At which pressure does the lattice parameter c of Nb2SiC (Pmmn) reach 7.580 Å, within 0.009 Å? Calculations with r2SCAN in VASP answer this. Calculations can be run at 0, 4, 8, 12 and 16 GPa and at no other settings.

The first run, at 4 GPa, gives 7.528 Å. So far the value is too low. Given that pressure usually shortens the lattice parameters, 0 GPa is run next and produces 7.574 Å. This meets the target 7.580 Å within the tolerance. The search ends here, after two runs.